Searching crystals that contain indium for a target band gap

One at a time, candidates from 12 crystals that contain indium are calculated with r2SCAN in GPAW until one shows a band gap of 1.059 eV, within 0.070 eV. All structures used here had first been relaxed with PBE+D3(BJ).

The mean atomic mass of each candidate is already known and is listed below.

```
candidate,structure,mean atomic mass (u)
Ga3InTe2Se2,P3m1,92
InTe,P6_3/mmc,121
Ga3InTe4,P3m1,104
LiInBr4,Cmmm,74
GaInSe2,P-6m2,86
InTe,R3m,121
InAuSeS,P3m1,106
Ga3InS4,P3m1,57
InAuBr4,C2/m,105
In4SeS3,P3m1,79
Ga3InSe4,P3m1,80
InAuSe2,P3m1,117
```

Among crystals that contain indium, a higher mean atomic mass has mostly gone together with a smaller band gap in earlier results, and the choice of candidates follows this trend.

LiInBr4 is taken first, with a result of 2.012 eV.

This is too high, so a crystal with a higher mean atomic mass comes next: InAuBr4, with a mean atomic mass of 105 u. It gives 0.839 eV.

A straight line through the last two results suggests a mean atomic mass near 99 u. Ga3InTe4, at 104 u, is the nearest remaining candidate and yields 0.296 eV.

The result for Ga3InTe4 moved away from the target, against the rule of thumb, so the mean atomic mass is not all that counts. The search goes on. Since the value is too low, In4SeS3 is chosen next for its lower mean atomic mass of 79 u. It yields 1.056 eV.

It is thus the crystal that was looked for.